Our target is a band gap of 7.157 eV for Li8HfO6 (R-3), with a tolerance of 0.010 eV. The setting we vary is the strain along [0001] under uniaxial stress, and each run uses HSE06@PBE in GPAW. Before these calculations, the structures had been relaxed with PBE. The workflow can run calculations only at 0, +1, +2 and +3 %.

We start at 0 % and obtain 7.202 eV. The first run used the setting at one end of the available range, and its result was too high. That leaves only the settings on one side, so the workflow moves on to +2 %, which gives 7.109 eV.

From a straight line through the last two points, the target should lie near +1.0 %. The nearest setting we can use is +1 %, and it gives 7.163 eV. That is close enough to 7.157 eV to fall within the tolerance, and the search stops after three runs.